This search looks for the pressure that gives AlAsO3 (R3m) a band gap of 3.673 eV, within 0.008 eV. All runs use PBE in FLEUR MaX-R8.1. Only a fixed set of settings is available for runs, namely 0, 1.5, 3, 4.5 and 6 GPa.

At 1.5 GPa, the first calculation gives 3.745 eV. The value is too high, but one run does not show the direction. We try 0 GPa next and get 3.787 eV. Drawing a straight line through the last two results puts the target near 4.1 GPa. We run the closest setting, 4.5 GPa, and get 3.671 eV. This is close enough to 3.673 eV: 4.5 GPa gives 3.671 eV. That makes three runs altogether.